We determine, with PBE in VASP 6.6.1, the biaxial strain in the (0001) plane at which MgZnO2 (R3m) attains an in-plane stress of 3.918 GPa to within 0.400 GPa. The accessible settings are restricted to -1.6, -0.8, +0.8 and +1.6 %.

A first calculation at −1.6 % yields −4.077 GPa. Because more stretching needs more tensile stress, a value that is too low points to −0.8 %. It gives −2.003 GPa. The last two results, joined by a straight line, meet the target near +1.48 %. At +1.6 %, the closest available setting, the value is 3.804 GPa. With this result within tolerance, the search for 3.918 GPa ends.